# TaNb3 (Fm-3m): matching a target strain normal to the plane by adjusting the biaxial strain in the (001) plane

For TaNb3 (Fm-3m), we look for the biaxial strain in the (001) plane at which the strain normal to the plane comes to 2.5 % within 0.3 %. All runs use PET-OMAD-S and are done in UPET. Runs can be done at -2, -1, +1 and +2 %, but not at any setting in between or beyond.

At -1 %, the first result is 1.4 %.

The value we have is too low, and we know that a crystal that is stretched in a plane usually gets thinner across it. That points us to -2 %. This run gives 2.7 %. That is close enough to the target of 2.5 %, so the search ends after two runs.